Using Quantum ESPRESSO 7.5 with PBEsol, we calculate the product of resistivity and mean free path of one candidate at a time until one of the 10 crystals of two elements comes within 0.30 ×10⁻¹⁶ Ω m² of 8.91 ×10⁻¹⁶ Ω m².

Earlier calculations provide the volume per atom for all candidates, listed here.

| candidate | structure | volume per atom (Å³) |
|---|---|---|
| ScIn3 | Cu3Au type | 22.08 |
| AlCu | P4/nmm | 13.19 |
| ScAl3 | Cu3Au type | 16.83 |
| BeNi | CsCl type | 8.62 |
| Zr2Ag | I4/mmm | 20.57 |
| Ti2N | CdI2 type | 12.08 |
| PtRh | I4_1/amd | 14.25 |
| LiZn | Fd-3m | 13.80 |
| ScGa3 | Cu3Au type | 16.55 |
| AuPt | P4/nmm | 15.93 |

Among crystals of two elements, a larger volume per atom has mostly gone with a larger product of resistivity and mean free path in earlier results. This tells us where to look first. We start with Zr2Ag. Its product of resistivity and mean free path is 14.19 ×10⁻¹⁶ Ω m². Too high. We therefore choose LiZn, with a smaller volume per atom of 13.80 Å³, and obtain 8.30 ×10⁻¹⁶ Ω m². Fitting a straight line through the last two points, we aim for a volume per atom of about 14.50 Å³. That leads us to PtRh (14.25 Å³), which gives 3.85 ×10⁻¹⁶ Ω m². With PtRh, the result moved away from the target although the volume per atom pointed the other way. We take this into account and go on. To bring the result up, we pick a crystal with a larger volume per atom, namely ScGa3 at 16.55 Å³. The calculation gives 8.80 ×10⁻¹⁶ Ω m². That is within the tolerance, so this crystal is the one we wanted.